Solution: choosing the biaxial strain in the (100) plane that gives Sr2PdO3 (Immm) its wanted volume per atom

For Sr2PdO3 (Immm), find the biaxial strain in the (100) plane at which the volume per atom comes to 15.31 Å³ within 0.03 Å³. Each run is a calculation with PBE in CP2K 2026.2. Runs can be done only at -1.5, -0.75, 0, +0.75 and +1.5 %.

Starting at 0 %, the result is 15.61 Å³. So far the result is too high, and stretching a crystal usually gives it more volume. This points to -1.5 % as the next setting. It gives 15.29 Å³. This is within the tolerance, so the search ends here. An interpolation between the runs puts exactly 15.31 Å³ at about -1.406 %.